# Reaching a target band gap for Al2SiO5 (P-1) by adjusting the strain along [100] under uniaxial stress

Here is our question. At which strain along [100] under uniaxial stress does the band gap of Al2SiO5 (P-1) reach 6.686 eV, within 0.006 eV? We answer it with r2SCAN calculations in VASP. Only the following settings can be chosen for a run: -2.4, -1.6, -0.8 and 0 %.

First we try 0 %. We obtain 6.638 eV. A result that is too low at the outermost setting leaves only one direction open. The subsequent run therefore used -1.6 %, for which the value was 6.731 eV.

A linear estimate from the last two runs points to about -0.83 %. We cannot use that exact value. The closest setting is -0.8 %, and it gives 6.688 eV. That is what we wanted. The target of 6.686 eV is reached within the tolerance, and the search ends after three runs.